The aim is to find the strain along [010] under uniaxial stress at which SrHgPBr (Pmm2) has a volume per atom of 29.06 Å³ to within 0.06 Å³. Each run is a revPBE+D3(BJ) calculation in CP2K 2026.2. Only -2, -1, 0, +1 and +2 % can be used as settings for the runs.

We start at 0 % and obtain 28.46 Å³. The value so far is too low. Since stretching a crystal usually gives it more volume, the next run uses +2 %, which gives 29.04 Å³. With the result this close to 29.06 Å³, within the tolerance, no further runs are needed. The search took two runs.